This section describes a search among 12 crystals that contain boron for a volume per atom of 17.00 Å³, allowing 0.40 Å³. Candidates are calculated one at a time with MACE-MPA-0 in MACE 0.3.16. As a guide, the following table lists the known mean atomic mass of each candidate.

```
candidate	structure	mean atomic mass (u)
NaBSe2	Amm2	47.94
ScB3N4	P-43m	16.68
Al2GaBP4	Cm	32.30
TaB	Cmcm	95.88
Al2InBN4	P3m1	29.45
FeNiB	Ima2	41.78
Ca3BAsO3	P6_3/mmc	31.75
GaB2AsN4	Pm	27.79
Al3B2As3P2	R3m	38.93
Co4W4B2AsP	Pm	91.55
Al2GaBN4	P3m1	23.82
GaBSbP	Pmm2	58.32
```

Earlier results for crystals that contain boron show that those with a higher mean atomic mass mostly have a larger volume per atom. We use this to guide the choice among the candidates.

1. Our first calculation is for Al2GaBP4, and the result is 18.25 Å³.
2. Too high. Following the rule of thumb, we move to a lower mean atomic mass and calculate GaB2AsN4 (27.79 u), which gives 9.17 Å³.
3. This is too low, so the next candidate should have a higher mean atomic mass. We take Ca3BAsO3, with a mean atomic mass of 31.75 u, and obtain 16.84 Å³.

Since the result falls within the tolerance, the search ends with this crystal.